At which strain along [010] under uniaxial stress does the mean nearest-neighbour distance of ZrNb2MoN4 (P2/m) reach 2.2022 Å, within 0.0004 Å? Calculations with PBEsol in VASP answer this question. Runs are restricted to -1.6, -0.8, 0, +0.8 and +1.6 %, and no intermediate settings can be computed.

The first run, at 0 %, gives 2.1984 Å.

So far the value is too low. Since stretching a crystal usually moves its atoms apart, the next setting lies on the side that corrects this, and +1.6 % gives 2.2021 Å. Since the result falls within the tolerance of the target, the search ends.